# Locating a chosen interlayer binding energy among sheets that contain selenium

Which of 13 sheets that contain selenium has an interlayer binding energy of 0.2596 J/m², within 0.0100 J/m²? To find out, the interlayer binding energy is calculated with SevenNet-l3i5+D3(BJ) in SevenNet 0.13.0 for one candidate at a time. Each candidate has a layer spacing known from earlier calculations. These values appear in the following table.

| candidate | form | layer spacing (Å) |
|---|---|---|
| Al2SeS | parallel, Se over Al | 8.0083 |
| Sb2Te2Se | parallel, Te over Te | 9.6639 |
| MoTeSe | turned 180°, Se over Te | 6.9225 |
| BiSbSe3 | parallel, Se over a deeper Se | 9.3494 |
| In2TeSe | parallel, Se over Te | 9.5522 |
| Ga2SeS | turned 180°, Se over Ga | 7.8331 |
| Sb2TeSe2 | turned 180°, Se over Te | 10.8104 |
| BiSbTe2Se | parallel, Te over Te | 11.1483 |
| MoSe2 | turned 180°, Se over Mo | 6.4431 |
| Bi2TeSe2 | turned 180°, Se over Se | 10.9582 |
| MoSeS | turned 180°, S over Se | 6.5613 |
| HfSe2 | turned 180°, Se over Se | 6.7689 |
| GeSeS | turned 180°, Se over Se | 5.7069 |

For sheets that contain selenium, earlier results link a larger layer spacing to a lower interlayer binding energy in most cases. The choice of the next candidate follows this rule. The search starts with Al2SeS. Its interlayer binding energy is 0.2125 J/m². With the last value too low, HfSe2 is taken next, as its layer spacing (6.7689 Å) is smaller. The calculation yields 0.2572 J/m². Since this falls within the tolerance, the search is complete and this crystal is the answer.